# Determination of the biaxial strain in the (10-10) plane at which ZnHgSe2 (P3m1) attains a specified minimum direct gap

This entry documents a search for the biaxial strain in the (10-10) plane at which ZnHgSe2 (P3m1) attains a minimum direct gap of 0.774 eV (tolerance 0.004 eV), using HSE06 in VASP. The crystal structures were relaxed beforehand with r2SCAN. Results exist for the settings -1.6, -0.8, 0, +0.8 and +1.6 % only. Intermediate settings were not computed.

The search begins at +0.8 %, where the result is 0.694 eV. The value is too low, and a single point does not indicate the direction of change. A second run at -0.8 % gives 0.775 eV. This value lies within the tolerance of the target, and the search stops after two runs. Between the calculated points, the value of 0.774 eV itself corresponds to approximately -0.780 %.